Finding a crystal with a set band gap among crystals that contain nitrogen

Target: a band gap of 3.357 eV, within 0.100 eV. Candidates: 10 crystals that contain nitrogen. Each is calculated in turn with rVV10 in VASP.

The formation energy of each candidate is known from earlier calculations. The values are listed below.

| candidate | structure | formation energy (eV/atom) |
|---|---|---|
| TaMo2CN2 | P-6m2 | -0.590 |
| AlBAsN | P3m1 | 0.007 |
| In4Sb3N | P-43m | 0.126 |
| TeH4CN2 | P2_1/c | -0.094 |
| In2PN | P-6m2 | 0.576 |
| Te3C4N5 | P-1 | 0.500 |
| AlGa2BN4 | Cm | -0.403 |
| BN | Fmm2 | -1.344 |
| Al2In2BN5 | R3m | -0.463 |
| AsPN2F4 | Cm | -1.327 |

Earlier results cover crystals that contain nitrogen. Within this group, the band gap is mostly smaller when the formation energy is higher. This trend guides the next choice. The first candidate is TeH4CN2. Its band gap comes out as 2.760 eV. The last result is too low. A crystal with a lower formation energy is next. This is AlGa2BN4, with a formation energy of -0.403 eV/atom. It gives 1.799 eV. The rule of thumb fails for AlGa2BN4. Its result lies further from the target. Other factors besides the formation energy matter. Since the value is too low, BN follows. Its formation energy of -1.344 eV/atom is lower. The calculation gives 3.404 eV. The condition is fulfilled by this crystal. No further candidates are examined.